Search over pressure for a target lattice parameter c of MoS2 (P6_3/mmc)

The question addressed is at which pressure the lattice parameter c of MoS2 (P6_3/mmc) reaches 11.972 Å, within 0.020 Å. This is answered by LDA calculations in CP2K. The choice of setting is confined to 0, 1.5, 3 and 4.5 GPa, as runs cannot be performed anywhere else.

A first run was made at 3 GPa, giving 11.631 Å.

With the value so far being too low, the search is moved towards 0 GPa, because pressure usually shortens the lattice parameters. This run gives 11.965 Å.

As the target is reached within the tolerance, the search is stopped. Two runs were made in all.